The task here is to find, among 9 crystals of three elements, a crystal whose mean nearest-neighbour distance is 2.18 Å within 0.02 Å. Each candidate is calculated in turn with r2SCAN in VASP 6.6.1. Before the search begins, the mean atomic mass is known for all candidates. The values are listed below.

| candidate | structure | mean atomic mass (u) |
|---|---|---|
| AlPO4 | P6_422 | 20.33 |
| Rb2SbCl6 | Fm-3m | 56.16 |
| Al3Ga5As8 | Cm | 64.31 |
| Mg4TeSe3 | P-43m | 57.72 |
| Zn5HgTe6 | Pm | 107.76 |
| BaAg2O2 | P-3m1 | 77.01 |
| TaIrSn | half-Heusler | 163.96 |
| ZrTiN2 | C2 | 41.78 |
| Nb2CN | Imma | 52.96 |

For crystals of three elements, earlier results indicate that the mean nearest-neighbour distance is mostly larger where the mean atomic mass is higher. The choice of candidates follows this trend.

Starting with AlPO4, we obtain a mean nearest-neighbour distance of 1.55 Å.

Since the value is too low, we choose Zn5HgTe6, which has a higher mean atomic mass of 107.76 u. The calculation yields 2.66 Å.

A linear estimate based on the last two points places the target at a mean atomic mass of roughly 69.95 u. We therefore calculate Al3Ga5As8, whose mean atomic mass of 64.31 u is closest, and obtain 2.45 Å.

Since the value is too high, we choose ZrTiN2, which has a lower mean atomic mass of 41.78 u. The calculation yields 2.16 Å.

The result agrees with the target within the tolerance, so the search ends with this crystal.